### Adjusting the shear strain between [010] and [001] to set the mean nearest-neighbour distance of RbLaMn4As4 (C2/m)

The question here is which shear strain between [010] and [001] brings the mean nearest-neighbour distance of RbLaMn4As4 (C2/m) to 2.6398 Å within 0.0009 Å, and we address it with PBE in Quantum ESPRESSO. Only the settings 0, +2.25, +4.5 and +6.75 % were available for the calculations, and any answer must be drawn from them.

We begin at 0 %, which yields 2.6457 Å. With the first run at a limit of the range and its value too high, the search could move in one direction only. It turned next to +2.25 %, and the result was 2.6396 Å. The value is therefore acceptable, and the search concludes after two runs in total. Interpolated between the calculated settings, the point giving exactly 2.6398 Å lies at about +2.18 %.